The question is at which share of Se replaced by S the lattice parameter c of HgSe (wurtzite) reaches 6.83 Å, within 0.01 Å. I answered it with Stillinger-Weber calculations in LAMMPS. For this I'm restricted to runs at 0, 25, 50, 75 and 100 %.

At 25 % the first calculation gives 6.96 Å.

This is above the target, but one run isn't enough to know where to go, so the second run was at 75 %, giving 6.83 Å. Since this is within the tolerance, I ended the search here.